## Setting the lattice parameter b of VNi4Mo (C2/m) by varying the share of Ni replaced by Co

This part of the report searches for the share of Ni replaced by Co that gives VNi4Mo (C2/m) a lattice parameter b of 7.675 Å, within 0.003 Å, based on calculations with PBE in VASP. Only the settings 0, 25, 50, 75 and 100 % were available for the runs.

The search begins at 100 %, where the result is 7.710 Å. Run one used an end setting and came out too high. That leaves settings on one side only. Next is 50 %, which gives 7.687 Å.

According to a straight line through the last two points, the target lies at about 24 %. The nearest setting that can be used is 25 %, which gives 7.676 Å. This meets the target of 7.675 Å within the tolerance, which brought the search to an end.

Every run described in this section appears in the table below, ordered from first to last.

| share replaced (%) | b (Å) |
|---|---|
| 100 | 7.710 |
| 50 | 7.687 |
| 25 | 7.676 |